We have 9 crystals of space group P4/mmm that contain sulfur and want one whose Debye temperature is 381.0 K, give or take 8.0 K. The Debye temperature is calculated with PET-OMat-S in UPET 0.3.1, one candidate at a time. From previous calculations we know the volume per atom for every candidate. Here they are:

| candidate | volume per atom (Å³) |
|---|---|
| Sn2TeS | 29.29 |
| NaLaSn2S6 | 25.27 |
| Sn3PbSe2S2 | 27.02 |
| Ge2TeS | 24.02 |
| HgPbSeS | 25.94 |
| Pb2TeS | 31.54 |
| GeSnS2 | 22.67 |
| Pb4TeSe2S | 30.75 |
| ScMnS2 | 17.36 |

Previous calculations on crystals of space group P4/mmm that contain sulfur show a pattern: where the volume per atom is larger, the Debye temperature is mostly lower. This steers our choice. First up is Sn2TeS, with a Debye temperature of 206.6 K. Since we fell short, the next candidate is Ge2TeS, whose volume per atom is smaller at 24.02 Å³. It comes out at 275.2 K. The value is too low, so we went for ScMnS2, which has a smaller volume per atom of 17.36 Å³. It gives 425.3 K. That is too high, so we moved to a crystal with a larger volume per atom: GeSnS2, at 22.67 Å³. It gives 283.5 K. We are stopping the search at this point. Based on what we have computed and on the rule we followed, the wanted volume per atom lies somewhere between 17.36 Å³ and 22.67 Å³. None of the candidates still untried sits in that interval. For the record, ScMnS2's value of 425.3 K was the closest we got.